## Finding the biaxial strain in the (0001) plane that brings Zr10Al3Sb3 (P-62m) to a chosen volume per atom

At which biaxial strain in the (0001) plane does the volume per atom of Zr10Al3Sb3 (P-62m) reach 21.97 Å³, within 0.05 Å³? Calculations with SevenNet-l3i5 in SevenNet answer this. Only the settings -2.4, -1.2, 0, +1.2 and +2.4 % are available for calculation.

The search opens at 0 % with a result of 21.87 Å³. The current value is too low. It is known that stretching a crystal usually gives it more volume, so the search shifts to +1.2 % and finds 22.12 Å³. The target of 21.97 Å³ lies between the results for 0 % and +1.2 %, two neighbouring settings, yet neither result falls within the tolerance. The closer one is 0 %, with 21.87 Å³. A straight line between the two results reaches the target at about +0.5 %.